Calculations with rVV10 in the unnamed plane-wave code are used to find the biaxial strain in the (0001) plane at which the density of TaWO4 (P-6m2) comes to 9.772 g/cm³, within 0.020 g/cm³. The available runs cover -1.5, -0.75, 0, +0.75 and +1.5 % and nothing in between.

At -1.5 %, the first calculation yields 9.983 g/cm³.

It is known that stretching a crystal usually lowers its density. With the current value too high, the search moves to 0 % and obtains 9.762 g/cm³.

With the target reached within the tolerance, no further runs are needed. In total the search took two runs.

An interpolation between the runs places exactly 9.772 g/cm³ near -0.068 %.